# Selecting one of the films with (100) faces that contain selenium by its maximum atomic spin moment

Among 9 films with (100) faces that contain selenium, we look for a maximum atomic spin moment of 1.3 μB. A deviation of up to 0.1 μB is accepted. Candidates are calculated one by one with PBEsol, using VASP. We already know the density of states near the Fermi level of every candidate from earlier calculations. Here they are.

| candidate | crystal structure | film | DOS within 0.2 eV of the Fermi level (states/eV per atom) |
|---|---|---|---|
| Ba2CoAg2Se2O2(100) | I4/mmm | 6.0 Å | 0.36 |
| Sr2Fe2Se2OF2(100) | I4/mmm | 8.0 Å | 0.54 |
| Ti3Nb3Se2O10(100) | – | 10 Å, Se at the surface | 0.51 |
| La2Co2Se2O3(100) | I4/mmm | 4.0 Å | 0.68 |
| NbVSe4(100) | Cmmm | 8.7 Å | 0.49 |
| Mn2CrSe3(100) | Immm | 3.7 Å | 0.42 |
| V5Se2O8(100) | – | 11 Å, Se at the surface | 0.46 |
| Cr2SeO3(100) | – | 9 Å, Se at the surface | 0.42 |
| Ti3BSe2(100) | – | 10 Å, B at the surface | 0.73 |

We use a trend from earlier results. In films with (100) faces that contain selenium, the maximum atomic spin moment is mostly smaller when the density of states near the Fermi level is higher. We calculate Ti3Nb3Se2O10(100) first. It gives 0.5 μB. This is too low. So the next crystal should have a lower density of states near the Fermi level. We take Mn2CrSe3(100), with density of states near the Fermi level 0.42 states/eV per atom. It gives 4.2 μB. From a straight line through the two most recent points, a density of states near the Fermi level of about 0.49 states/eV per atom is expected to meet the target. Among those left, NbVSe4(100) (0.49 states/eV per atom) is nearest, and its result is 1.3 μB. So this is the crystal we were looking for.